# How the uniaxial stress of Sr2TiBr2N2 (I4/mmm) depends on strain along [001] under uniaxial stress: status of the search

My target is a uniaxial stress of −0.304 GPa for Sr2TiBr2N2 (I4/mmm), with a tolerance of 0.030 GPa. I vary the strain along [001] under uniaxial stress and calculate each setting with PET-OMAD-S in UPET 0.3.1. I can only run calculations at the following settings: -1.6, -0.8, +0.8 and +1.6 %.

I started at +0.8 %, which gives 0.237 GPa.

The value so far was too high. Since more stretching needs more tensile stress, I moved to −1.6 %, on the side this points to, and obtained −0.298 GPa. Since this is within the tolerance, no further runs were needed.